Which of 13 crystals that contain zinc reaches a band gap of 1.17 eV, within 0.07 eV? We answer this with PBEsol in GPAW, calculating one candidate at a time. Earlier calculations supply these values of the formation energy for the candidates:

| candidate | formation energy (eV/atom) |
|---|---|
| MgZnGe2O4 (Pm) | -1.46 |
| ZnHgSe2 (P3m1) | -0.41 |
| Zn3SnTeSe2S (Pmm2) | -0.35 |
| Zn3TeO6 (R3) | -1.34 |
| Zn4GaRe (F-43m) | 0.29 |
| BaZn2F6 (P-3m1) | -2.65 |
| Zn6GeSn (Pmm2) | 0.14 |
| MgZn3Te4 (I-42m) | -0.49 |
| ZnAg2SnTe4 (Aem2) | -0.12 |
| ZnCdNCl (R3m) | -0.18 |
| ZnCd7S8 (P3m1) | -0.65 |
| Zn2CdS3 (P3m1) | -0.74 |
| Zn2Be2Te3S (Cm) | -0.48 |

For crystals that contain zinc, earlier results link a higher formation energy to a smaller band gap in most cases, and the choice of the next candidate follows this trend. The search begins with ZnHgSe2, which gives 0.00 eV. The result falls short of the target. We pick Zn3TeO6, with a lower formation energy of -1.34 eV/atom, and obtain 1.17 eV. That matches the target of 1.17 eV within the tolerance, and the search ends after two runs.